Which of 14 crystals that contain selenium has a maximum zone-centre phonon frequency without LO shift of 273.4 cm⁻¹, within 10.0 cm⁻¹? The maximum zone-centre phonon frequency without LO shift is calculated with PBE in Quantum ESPRESSO, one candidate at a time. The mean nearest-neighbour distance of every candidate is known from previous calculations. Here they are.

| candidate | mean nearest-neighbour distance (Å) |
|---|---|
| Hg4Te3Se (R3m) | 2.819 |
| CdSe (zinc blende) | 2.674 |
| MgCdSe2 (R3m) | 2.626 |
| MgMnSeS (Pmm2) | 2.476 |
| La2Se2S (P-6m2) | 2.926 |
| Hg5Te3Se2 (C2) | 2.769 |
| MgSe (rock salt) | 2.754 |
| InCuSeS (R3m) | 2.443 |
| BaCd2SeC (P3m1) | 2.600 |
| NaLiNb2Se6 (R3) | 2.512 |
| Mg4Se3S (Pm-3m) | 2.721 |
| BeCdSeS (P3m1) | 2.310 |
| LiSbTeSe (P3m1) | 2.905 |
| Ca2Zn2SeS3 (P3m1) | 2.512 |

The choice of candidates draws on a trend seen in crystals that contain selenium. There, a larger mean nearest-neighbour distance mostly goes with a lower maximum zone-centre phonon frequency without LO shift. The first candidate is Hg4Te3Se. Its maximum zone-centre phonon frequency without LO shift comes out at 148.1 cm⁻¹. The result falls short. We turn to a crystal with a smaller mean nearest-neighbour distance: BaCd2SeC, at 2.600 Å. Its result is 390.4 cm⁻¹. Drawing a straight line through the last two results suggests a mean nearest-neighbour distance of about 2.706 Å. Next is Mg4Se3S, which comes nearest with 2.721 Å. It returns 228.8 cm⁻¹. By a linear estimate, the target sits at a mean nearest-neighbour distance of about 2.688 Å. The best match left is CdSe, whose mean nearest-neighbour distance is 2.674 Å. The calculation gives 154.9 cm⁻¹. The guide misleads here. The result for CdSe moved away from the target, showing that the mean nearest-neighbour distance is not everything. We keep going. Since the value is too low, we move to MgCdSe2, which has a smaller mean nearest-neighbour distance (2.626 Å). The result is 269.8 cm⁻¹. That makes this crystal the answer. It took five runs to find it.